This study seeks the share of Se replaced by S that brings the band gap of BiSbTe2Se (R3m) to 0.183 eV, within 0.005 eV, by means of r2SCAN+D4 calculations with VASP 6.6.1. All calculations were performed on structures previously relaxed at the PBE+D3(BJ) level. In the present work, only the settings 0, 33.3, 66.7 and 100 % were accessible to calculation.

The search starts at 66.7 % and returns 0.226 eV.

The first value is above the target, and a single point cannot show the trend. A run at 33.3 % therefore follows, giving 0.197 eV.

The change was in the correct direction yet insufficient. Continuing to 0 % yields 0.170 eV.

The search concludes without a suitable setting. Between the neighbouring settings 0 % and 33.3 % the result passes through the target of 0.183 eV, yet neither value is within the tolerance. Of the two, 0 % comes closest, with 0.170 eV, and a linear estimate places the target at roughly 16 %.